Using PET-MAD-S 1.6 in UPET 0.3.1, the mean nearest-neighbour distance is calculated for candidates from a set of 10 crystals of space group R-3m, one after another, until one reaches 2.110 Å within 0.030 Å.

Each candidate's mean atomic mass is known beforehand and appears in the following table.

| candidate | mean atomic mass (u) |
|---|---|
| MgSn2Sb2 | 101.05 |
| TaVC2 | 63.98 |
| Hf3PtS8 | 82.25 |
| LiSbTe2 | 95.97 |
| AlIn3Cd2O8 | 51.73 |
| Y2ScInN4 | 49.20 |
| CuAu6 | 177.91 |
| HfTa2Nb2C5 | 78.63 |
| NaBiS2 | 74.02 |
| RbScS2 | 48.64 |

Earlier results for crystals of space group R-3m indicate that the mean atomic mass and the mean nearest-neighbour distance mostly rise together. Candidates with a higher mean atomic mass are therefore expected to have a larger mean nearest-neighbour distance.

The first candidate is AlIn3Cd2O8, whose mean nearest-neighbour distance comes out as 2.061 Å.

This is too low, so the next candidate should have a higher mean atomic mass: NaBiS2, with 74.02 u. It gives 2.864 Å.

Since the result is above the target, a crystal with a lower mean atomic mass is chosen next. This is TaVC2, whose mean atomic mass is 63.98 u, and its result is 2.142 Å.

The interval from 51.73 u to 63.98 u is where, according to the results and the guiding rule, the mean atomic mass of the wanted crystal should lie. None of the candidates not yet computed falls inside it, and the search therefore ended without a result. Its closest approach was TaVC2, at 2.142 Å.